Strain along [1-100] under uniaxial stress as a control on the volume per atom of Si4SnC5 (R3m)

The aim is to find the strain along [1-100] under uniaxial stress at which Si4SnC5 (R3m) attains a volume per atom of 11.534 Å³, to within 0.010 Å³. Calculations with PET-OMat-S in UPET 0.3.1 provide the answer. We restrict the runs to -2.4, -1.6, -0.8 and 0 %, and no intermediate settings are computed.

The search starts at 0 %, where the result is 11.605 Å³. The current result is too high, and stretching a crystal usually gives it more volume. The next run therefore uses -1.6 % and yields 11.474 Å³. From the last two runs, a linear estimate gives about -0.87 %. The nearest setting we can use is -0.8 %, which yields 11.539 Å³. This is within the tolerance of the target value, so the search ends.